The target is a volume per atom of 10.413 Å³ (within 0.010 Å³) for Mg2SiGeO6 (Cc). Calculations with PBEsol in VASP 6.6.1 locate the required strain along [001] under uniaxial stress. We considered exclusively the values -2.4, -1.2, 0, +1.2 and +2.4 %.

At 0 %, the initial calculation yields 10.546 Å³.

Because stretching a crystal usually gives it more volume, a result that is too high points to −1.2 % as the next setting. This run gives 10.476 Å³.

A straight line through the last two runs reaches the target near −2.3 %. The nearest available setting, −2.4 %, gives 10.412 Å³.

Since this matches the target of 10.413 Å³ within the tolerance, no further runs are needed.